# Locating the biaxial strain in the (110) plane at which ZnAl2Se4 (I-42m) attains a required mean nearest-neighbour distance

The aim here is to find the biaxial strain in the (110) plane for which ZnAl2Se4 (I-42m) has a mean nearest-neighbour distance of 2.429 Å, to within 0.001 Å. Calculations were carried out with the unnamed plane-wave code at the HSE06 level. Runs are available at -2, -1, 0, +1 and +2 % and at no other settings.

We began at 0 %, which yields 2.418 Å.

Given that stretching a crystal usually moves its atoms apart, and that the value found so far is too low, the search continues at +2 %. The result there is 2.429 Å. This lies within the tolerance, and the search ends here.